**Finding a crystal with a target mean nearest-neighbour distance among crystals that contain rhodium**

Out of 12 crystals that contain rhodium, which has a mean nearest-neighbour distance of 2.6626 Å, within 0.0300 Å? I computed candidates one after another with PBE in VASP 6.6.1.

The table gives the mean atomic mass, known beforehand for all candidates.

<table>
<tr><th>candidate</th><th>structure</th><th>mean atomic mass (u)</th></tr>
<tr><td>LuMnRh2</td><td>Heusler</td><td>108.9</td></tr>
<tr><td>RhO2</td><td>rutile</td><td>45.0</td></tr>
<tr><td>PtRh</td><td>P4/nmm</td><td>149.0</td></tr>
<tr><td>RhF3</td><td>R-3c</td><td>40.0</td></tr>
<tr><td>Co2RhRu</td><td>C2/m</td><td>80.5</td></tr>
<tr><td>Rh3W</td><td>P6_3/mmc</td><td>123.1</td></tr>
<tr><td>NiRh</td><td>P4/mmm</td><td>80.8</td></tr>
<tr><td>TiAlNiRh</td><td>P4mm</td><td>59.1</td></tr>
<tr><td>Rh2Sn</td><td>Pnma</td><td>108.2</td></tr>
<tr><td>KInRh</td><td>half-Heusler</td><td>85.6</td></tr>
<tr><td>Ba2Rh2N3F3</td><td>Fmm2</td><td>57.9</td></tr>
<tr><td>NbCuRhRu</td><td>P4mm</td><td>90.1</td></tr>
</table>

Earlier results for crystals that contain rhodium show that a higher mean atomic mass mostly goes with a larger mean nearest-neighbour distance, which guides the choice here.

I started with NiRh. Its mean nearest-neighbour distance comes out as 2.5878 Å. As the value fell short of the target, NbCuRhRu, whose mean atomic mass is higher at 90.1 u, was calculated next and gave 2.6451 Å. So this one matches 2.6626 Å, and the search ends here.